Here we search for the biaxial strain in its plane that gives Tl2ICl (single layer) a film height of 3.260 Å, to within 0.004 Å. The calculations are done with PBE, using GPAW. It helps to know from the start that runs are possible only at 0, +1.5, +3 and +6 % and at no setting in between.

To start, we run the calculation at 0 %. It gives 3.283 Å.

With +1.5 %, the next run gives 3.261 Å. We chose this setting because the first run, made at one end of the range, gave a value that was too high, which leaves only the settings on one side. The result at +1.5 % is 3.261 Å, and this is close enough to 3.260 Å. In total we needed two runs.